# Matching a required volume per atom among crystals of space group P-62m that contain oxygen

Goal: a volume per atom of 8.3 Å³, within 0.1 Å³, among 8 crystals of space group P-62m that contain oxygen. Candidates are run singly with PBEsol in GPAW 26.7.0.

Each candidate's mean atomic mass is known in advance:

| candidate | mean atomic mass (u) |
|---|---|
| Ba2H3NO6 | 32.31 |
| NaO | 19.49 |
| K3Ta3B2O12 | 43.69 |
| Rb3Ta3B2O12 | 50.64 |
| LiO | 11.47 |
| RbO | 50.73 |
| ZrO | 53.61 |
| TiO | 31.93 |

Earlier results for crystals of space group P-62m that contain oxygen mostly pair a higher mean atomic mass with a larger volume per atom. The next candidate is chosen on that basis.

1. ZrO is calculated first and gives 12.5 Å³.
2. The value is too high. Ba2H3NO6, whose mean atomic mass is lower at 32.31 u, gives 13.0 Å³.
3. The result for Ba2H3NO6 moved away from the target, against the rule of thumb. Mean atomic mass is not the only factor. To bring the value down, NaO (mean atomic mass 19.49 u, so lower) is tried: 12.3 Å³.
4. To bring the value down, LiO (mean atomic mass 11.47 u, so lower) is tried: 8.3 Å³.

With this result inside the tolerance, this crystal is the answer. The search ends.